Which of 9 crystals of space group P4/mmm has a Young's modulus of 269.6 GPa, within 8.0 GPa? The Young's modulus is calculated with MACE-MPA-0 in MACE, one candidate at a time.

The volume per atom of the candidates, taken from earlier calculations, is listed below.

| candidate | volume per atom (Å³) |
|---|---|
| Nb2CoCu | 14.778 |
| NiAgPt2 | 14.964 |
| Al2TeS | 21.809 |
| TiVSi2 | 15.009 |
| TiNbAsC | 14.078 |
| LuAl2BiO6 | 10.444 |
| FeCo2Pt3 | 13.719 |
| AlInAu6 | 18.077 |
| Li5HfAs2N | 14.658 |

Earlier results for crystals of space group P4/mmm show that those with a larger volume per atom mostly have lower values of Young's modulus. This guides the choice.

Calculated first, Li5HfAs2N gives 119.8 GPa. Too low. Moving to a smaller volume per atom, the next candidate is LuAl2BiO6 (10.444 Å³), which yields 289.0 GPa. This is above the target. A candidate with a larger volume per atom should help, and FeCo2Pt3 has one, at 13.719 Å³. Its result is 268.9 GPa. The search therefore ends here with the crystal sought.